Selection of a crystal with a chosen substitution energy from tin-doped crystals that contain titanium

Candidates from a set of 9 tin-doped crystals that contain titanium are calculated in turn, with PET-MAD-S 1.6 in UPET, until one has a substitution energy within 0.20 eV of -1.59 eV. Earlier calculations give the change in volume per atom for every candidate. The values are as follows.

```
candidate   crystal structure                      defect  change in volume (%)
ZrHf2Ti2N5               C2/m  Sn-doped, cell of 30 atoms                   1.9
ZrTi2N3                I4/mmm  Sn-doped, cell of 30 atoms                   1.8
Ti3Sb                   Pm-3n  Sn-doped, cell of 32 atoms                   0.2
Ti2CuSb3                P-4m2  Sn-doped, cell of 24 atoms                   0.3
Ti3CN2                  P-3m1  Sn-doped, cell of 24 atoms                   2.4
HfTi2N3                 P-3m1  Sn-doped, cell of 24 atoms                   1.2
Ti                        fcc  Sn-doped, cell of 27 atoms                  -0.4
HfTiN2                  P-6m2  Sn-doped, cell of 36 atoms                   1.9
Ti6Al16Ir7              Fm-3m  Sn-doped, cell of 29 atoms                   1.8
```

Previous results for tin-doped crystals that contain titanium relate the two properties. Those with a larger change in volume per atom mostly have a higher substitution energy, and this directs the choice.

Starting with Sn-doped Ti3CN2, the result is 6.11 eV.

A value above the target calls for a smaller change in volume per atom. The choice is Sn-doped Ti3Sb, whose change in volume per atom is 0.2 %, and its result is 0.62 eV.

To bring the value down, a candidate with a smaller change in volume per atom is taken: Sn-doped Ti, at -0.4 %. The result is -1.49 eV.

The search is complete. This crystal is the one that was looked for.